The in-plane stress of HfTiW2O8 (Cmm2) and the biaxial strain in the (001) plane needed to hit the target

I wanted to find the biaxial strain in the (001) plane at which HfTiW2O8 (Cmm2) has an in-plane stress of -2.655 GPa (tolerance 0.500 GPa), so I ran SIESTA 5.4.2 with revPBE at several settings. The settings available to me are -1.5, -0.75, +0.75 and +1.5 %, and nothing in between.

I started at +1.5 % and got 4.914 GPa. The last result was too high, and since more stretching needs more tensile stress, -0.75 % was the sensible next setting. That run gave -2.312 GPa. Close enough to the target, so I stopped here.